Find, with PBEsol in VASP, the pressure that gives Mn3Sn (P6_3/mmc) a density of 8.984 g/cm³ within 0.010 g/cm³. Runs are possible only at 0, 2, 4 and 6 GPa.

The first run, at 0 GPa, gives 8.883 g/cm³.

Because pressure raises the density, a value that is too low calls for 2 GPa. Result: 8.986 g/cm³.

This lies within the tolerance. Done after two runs.

Exactly 8.984 g/cm³ would need about 1.96 GPa, by interpolation between runs.